The question is which of 12 crystals of three elements has a volume per atom of 32.849 Å³ within 0.700 Å³. To answer it, we calculate the volume per atom with r2SCAN+rVV10 in the unnamed code, taking the candidates one by one. The mean atomic mass of each candidate is known beforehand and is listed below.

| candidate | structure | mean atomic mass (u) |
|---|---|---|
| ZrNbF6 | Fm-3m | 37.26 |
| Al3As2P | P3m1 | 43.63 |
| CdSO4 | Pmn2_1 | 34.74 |
| ZrNiGe | P6_3mc | 74.18 |
| Sb4Te3S3 | C2/m | 96.60 |
| Pb4Bi2O | I4/mmm | 180.39 |
| Ti2CO2 | I4/mmm | 27.95 |
| GaInTe2 | P6_3mc | 109.94 |
| Ca2PtO4 | Pbam | 48.46 |
| MgBe3C8 | Immm | 12.29 |
| K2HN | R3m | 23.30 |
| MgSiP2 | I-42d | 28.58 |

Earlier results for crystals of three elements show that those with a higher mean atomic mass mostly have a larger volume per atom, and this guides our choice among the candidates.

The search opens with MgSiP2, whose calculated volume per atom is 20.726 Å³.

As the last result is too low, we pick GaInTe2, whose mean atomic mass of 109.94 u is higher, and find 33.062 Å³.

Since this is within the tolerance of the target, this crystal is the one we were looking for.